### Al4SbAs2P (Pm): density controlled by biaxial strain in the (010) plane

A series of PET-OMAD-S calculations with UPET was used to identify the biaxial strain in the (010) plane at which the density of Al4SbAs2P (Pm) comes to 3.64 g/cm³, within 0.01 g/cm³. Calculations are available only at the following settings: -2.25, -1.5, -0.75 and 0 %.

The search started at 0 % with a result of 3.61 g/cm³.

Because stretching a crystal usually lowers its density, a value that is too low indicates on which side the target lies. The next run was therefore made at -0.75 % and yielded 3.64 g/cm³.

The tolerance is thus satisfied, and the search terminates after two runs.